Using MACE-MPA-0 in MACE 0.3.16, we calculate the lattice parameter c of 14 crystals with the wurtzite structure one by one until we find a value within 0.090 Å of 5.379 Å.

The mean atomic mass is already known for every candidate and is listed below.

```
candidate  mean atomic mass (u)
BeSe                      43.99
CdO                       64.20
TiS                       39.96
ZnTe                      96.49
MoN                       54.98
CuI                       95.22
AgTe                     117.73
SnC                       65.36
CdSe                      95.69
NbN                       53.46
GeC                       42.32
MgO                       20.15
CuSe                      71.26
CuH                       32.28
```

For crystals with the wurtzite structure, previous results indicate that the lattice parameter c mostly rises with the mean atomic mass: a higher mean atomic mass tends to mean a larger lattice parameter c. The choice of candidate follows this trend.

Run 1: CuI, giving 7.081 Å.

To bring the value down toward the target, we try a lower mean atomic mass. GeC, at 42.32 u, gives 5.389 Å.

This is close enough to the target, and the search among the candidates ends here after two runs.